At what thickness of a film with (11-20) faces does ScP (P6_3/mmc) reach a mean nearest-neighbour distance of 2.5871 Å, to within 0.0020 Å? I run PET-MAD-S 1.6 calculations in UPET 0.3.1 to answer that. The available runs cover 3.7, 5.5, 7.4 and 9.2 Å, with nothing in between.

My first run is at 3.7 Å. It gives 2.5454 Å. A value below the target came from the very first run, which used an extreme setting. Only the settings on the opposite side are left, and 5.5 Å is tried next, giving 2.5477 Å. That is the right direction, but not yet far enough. At 7.4 Å, further on, I get 2.5735 Å. The last step goes the right way but not far enough, so I move on to 9.2 Å. It gives 2.5859 Å. This meets the target 2.5871 Å within the tolerance, so no further runs are needed.